Target: mean nearest-neighbour distance of HfTi2WO8 (P-4m2) at 2.011 Å ± 0.001 Å. Variable: biaxial strain in the (110) plane. Method CHGNet 0.3.0, program the chgnet package. Runs are available only at 0, +1, +2 and +3 %.

Initial setting 0 %, result 1.999 Å. Value so far is too low. Since stretching a crystal usually moves its atoms apart, the next setting is +2 %, which gives 2.007 Å.

A line through the last two results gives about +3.0 %. Nearest setting is +3 %, result 2.011 Å. That meets the tolerance. No further runs needed.